## Searching among crystals of space group P3m1 for a given minimum direct gap

Which of 11 crystals of space group P3m1 has a minimum direct gap of 2.309 eV, to within 0.060 eV? The minimum direct gap is calculated with HSE06 in VASP, one candidate at a time. The crystal structures had been relaxed beforehand with PBEsol. We start from the following table, which gives the known mean atomic mass of each candidate.

```
candidate   mean atomic mass (u)
ZnHgS2                        83
YAlN2                         36
Al2InN3                       35
AlIn3N4                       53
Zn3HgSe2S2                    77
Zn5PbS6                       61
Ga2BAs3                       63
SrGaGeH                       58
Al2Ga2Sb3P                    74
MgCdHgTe3                    120
InBN2                         38
```

Earlier results for crystals of space group P3m1 show that those with a higher mean atomic mass mostly have a smaller minimum direct gap. We use this to guide the choice.

We begin with AlIn3N4, and its minimum direct gap is found to be 1.295 eV. That is too low, so we turn to a crystal with a lower mean atomic mass: Al2InN3, whose mean atomic mass is 35 u. It gives 2.341 eV. The search is complete: Al2InN3 gives 2.341 eV, found after two runs.